### Matching a wanted minimum direct gap across crystals that contain indium

Among 10 crystals that contain indium, the aim is to find a crystal with a minimum direct gap of 4.2 eV, within 0.1 eV. Each candidate is calculated in turn, using PBE0 in VASP 6.6.1. Before these calculations, the crystal structures had been relaxed with a different method, PBEsol.

Already known for every candidate, the mean atomic mass is given in the following table.

| candidate | mean atomic mass (u) |
|---|---|
| GaInP2 (R3m) | 61.6 |
| In3AsP2 (I-4m2) | 80.2 |
| Sc2AlInO6 (P-6m2) | 32.8 |
| In7SbAs2P4 (Cm) | 85.7 |
| Ga3InP4 (P-4m2) | 56.0 |
| ScInN2 (I-42d) | 46.9 |
| Li4VInO6 (Cm) | 24.1 |
| Al3Ga2In2Sb7 (I-4m2) | 93.0 |
| Sc2AlInN4 (I-4m2) | 36.0 |
| In6As5P (P3m1) | 91.2 |

Among crystals that contain indium, earlier results show that those with a higher mean atomic mass mostly have a smaller minimum direct gap. This guides the choice of the next candidate.

1. Starting the search, Ga3InP4 is calculated first and gives 2.9 eV.
2. This is too low, so the next candidate should have a lower mean atomic mass. The choice is Sc2AlInO6, whose mean atomic mass is 32.8 u, and it gives 5.1 eV.
3. The linear estimate from the last two results is a mean atomic mass of about 42.3 u. Among those left, ScInN2 lies closest (46.9 u) and gives 4.2 eV.

This crystal is therefore the one the search was looking for, and the search ends after three runs.